We ask at which share of Ge replaced by Si the density of Ni2PdPtGe4 (Pm) reaches 9.7 g/cm³, within 0.1 g/cm³, and answer this with MACE-MPA-0 calculations in MACE. Runs are available at 0, 25, 50, 75 and 100 % and at no other settings.

At 75 %, the starting point, the result is 8.6 g/cm³.
Since the result is too low and one run alone does not show the direction, a second run followed at 25 %. It yields 9.3 g/cm³.
The last step went the right way but not far enough, so we continued to 0 %. This gives 9.6 g/cm³.
This is within the tolerance of the target value, so the search ends here after three runs.